Setting the density of NaScO2 (R-3m) by means of biaxial strain in the (0001) plane

The target is a density of 3.49 g/cm³ for NaScO2 (R-3m), with a tolerance of 0.01 g/cm³. The setting varied is the biaxial strain in the (0001) plane. Each run uses rSCAN in VASP 6.6.1. Calculations are available only at 0, +1.5, +3 and +4.5 %.

At +4.5 %, the first run gives 3.34 g/cm³. A result that is too low calls for a change of setting. The change is chosen because stretching a crystal usually lowers its density. +1.5 % is taken next. It yields 3.49 g/cm³. The target of 3.49 g/cm³ is reached within the tolerance. The search ends after two runs.